## Finding the right strain along [001] under uniaxial stress for a chosen uniaxial stress in WO3 (ReO3 type)

The aim here is to find the strain along [001] under uniaxial stress at which WO3 (ReO3 type) has a uniaxial stress of 4.16 GPa, give or take 0.90 GPa, using calculations with SevenNet-l3i5 in SevenNet. Any answer has to come from a short list, since runs are available at -1.6, -0.8, +0.8 and +1.6 % and nowhere in between.

We begin at +1.6 %, which yields 8.63 GPa. At this point the value is too high. It is well established that more stretching needs more tensile stress, so +0.8 % is the sensible next step. It gives 4.49 GPa. This falls within the tolerance of the target, and the search ends after two runs.